The task is to find the strain along [110] under uniaxial stress at which the uniaxial stress of LiVO2 (I4_1/amd) reaches 2.01 GPa, within 0.40 GPa. We answer this with PBE calculations in VASP 6.6.1. Runs can only be done at the following settings: -2.4, -1.2, +1.2 and +2.4 %.

The first setting is -1.2 %, which gives -2.38 GPa.

A value that is too low has to be corrected, and because more stretching needs more tensile stress, the correction means going to +1.2 %. That run gives 2.07 GPa. This is within the tolerance of the target, so the search stops here.